The search covers 14 crystals of space group R3, and ends when a candidate with a formation energy of -1.0522 eV/atom, within 0.1000 eV/atom, is found. Each PBE calculation is done in GPAW.

Previously calculated values of the volume per atom are as follows for each candidate.

| candidate | volume per atom (Å³) |
|---|---|
| Zn2SiSnO6 | 10.181 |
| La2LuAlO6 | 14.229 |
| Fe4Te7S | 19.669 |
| MnSnSe3 | 24.729 |
| Mg2ZrGeO6 | 10.893 |
| Lu2AlGaO6 | 11.158 |
| Al4Pt3Rh | 14.731 |
| Pt4Bi7Sb | 26.066 |
| Sc2AlInO6 | 11.379 |
| Si3C | 14.954 |
| FeCuSn2O6 | 11.955 |
| TiMn2SnO6 | 11.702 |
| AlFeBi2O6 | 12.331 |
| Si5SnC6 | 11.398 |

In earlier results for crystals of space group R3, those with a larger volume per atom have mostly had a higher formation energy. This trend, which holds for crystals of space group R3, is used to guide the choice.

1. The search starts with Zn2SiSnO6, which gives -1.7236 eV/atom.
2. This is too low, so a crystal with a larger volume per atom is tried next: AlFeBi2O6, whose volume per atom is 12.331 Å³. It gives -1.5845 eV/atom.
3. On a linear estimate, the target corresponds to a volume per atom near 20.558 Å³. Among the remaining crystals Fe4Te7S is closest, at 19.669 Å³, and its result is -0.1383 eV/atom.
4. The last two results, joined by a straight line, reach the target at a volume per atom of approximately 15.032 Å³. The next candidate is therefore Si3C (14.954 Å³), giving 0.2272 eV/atom.
5. Si3C goes against the expected trend, moving the result away from the target. Other factors besides the volume per atom must matter. As the result is too high, the search moves to a smaller volume per atom, choosing La2LuAlO6 (14.229 Å³). This gives -3.1651 eV/atom.
6. As the result is too low, the search moves to a larger volume per atom, choosing Al4Pt3Rh (14.731 Å³). This gives -0.9853 eV/atom.

This is the crystal being sought, so the search ends here.